# A target electron affinity among films that contain selenium

The aim is to find, among 11 films that contain selenium, one with an electron affinity of 4.52 eV, within 0.06 eV. Candidates are calculated one by one with PBE+D3(BJ) in VASP 6.6.1. All geometries come from an earlier relaxation with PBEsol. From earlier calculations, the band gap is known for every candidate:

| candidate | crystal structure | film | band gap (eV) |
|---|---|---|---|
| InAgSe2(100) | P4/nmm | 7.9 Å | 0.16 |
| Zn2SeS(11-20) | R3m | 3.9 Å | 2.67 |
| Zn3Hg2SeS4(11-20) | R3m | 7.9 Å | 1.65 |
| CdSe(110) | zinc blende | 10.8 Å | 1.29 |
| Sn2SeS3(110) | Imm2 | 5.2 Å | 1.10 |
| ZnSe(10-10) | wurtzite | 13.8 Å | 1.68 |
| Zn3BeSeS3(11-20) | P3m1 | 3.7 Å | 3.41 |
| Cd3Te2Se(100) | I-4m2 | 4.5 Å | 1.79 |
| Cd5TeSeS3(11-20) | R3m | 8.5 Å | 1.47 |
| ZnCd4Se3S2(100) | Imm2 | 8.3 Å | 1.65 |
| NaLiAl2Se4(110) | C222_1 | 13.2 Å | 2.45 |

Earlier results for films that contain selenium show that those with a larger band gap mostly have a smaller electron affinity. This guides the choice of candidate.

Starting with Zn3Hg2SeS4(11-20) gives 4.26 eV.

Since the value is too low, CdSe(110) is tried next for its smaller band gap of 1.29 eV. It gives 4.34 eV.

A straight line through the last two results puts the target at a band gap of about 0.48 eV. InAgSe2(100) comes nearest among those left, at 0.16 eV, and gives 4.48 eV.

This is the crystal that was looked for, so the search ends.